For Si2Ge3SnN8 (Imm2), runs with PBEsol in VASP were used to locate the biaxial strain in the (001) plane that gives a volume per atom of 10.12 Å³ ± 0.02 Å³. Results exist for the settings -2, -1, 0, +1 and +2 % only. Intermediate settings were not computed.

The search begins at 0 %, where the result is 9.91 Å³. As stretching a crystal usually gives it more volume, and the value obtained so far was too low, the search continued with +2 %. The result was 10.12 Å³. This value lies within the tolerance of the target, and the search stops after two runs.